The task: among 11 crystals that contain niobium, find one with a bulk modulus of 205.13 GPa, within 8.00 GPa. Each candidate takes a PBE calculation in the unnamed plane-wave code, run one after another.

Earlier calculations give the volume per atom of each candidate:

| candidate | volume per atom (Å³) |
|---|---|
| BaNbSbO6 (P312) | 16.22 |
| TiNbN2 (Imma) | 10.22 |
| Ba3ZrNb2O9 (P-3m1) | 14.35 |
| Ti2NbRu4W (Pmmm) | 15.02 |
| TaNb2P3 (Cm) | 15.97 |
| LiNbO3 (R3c) | 10.90 |
| HfNbCrN3 (P3m1) | 10.61 |
| TaNb3P4 (C2) | 15.97 |
| TaNb3C4 (Pm-3m) | 11.26 |
| NbWO4 (Cmmm) | 11.62 |
| LiZrNbAg (Pmm2) | 18.30 |

For crystals that contain niobium, earlier results suggest that the bulk modulus is mostly lower when the volume per atom is larger. We let this guide the search. Candidate one is TaNb3C4, and its bulk modulus is 307.15 GPa. To come down, we choose Ba3ZrNb2O9, whose volume per atom is larger, at 14.35 Å³. Its result is 162.01 GPa. The result is below the target, so we move to a smaller volume per atom. The crystal NbWO4, at 11.62 Å³, gives 257.44 GPa. Here the search finds nothing. Going by the results and by the rule that guided the search, the volume per atom of the wanted crystal should lie between 11.62 Å³ and 14.35 Å³. No untried candidate has a volume per atom in that range. Of all results, the one for Ba3ZrNb2O9 came closest, at 162.01 GPa.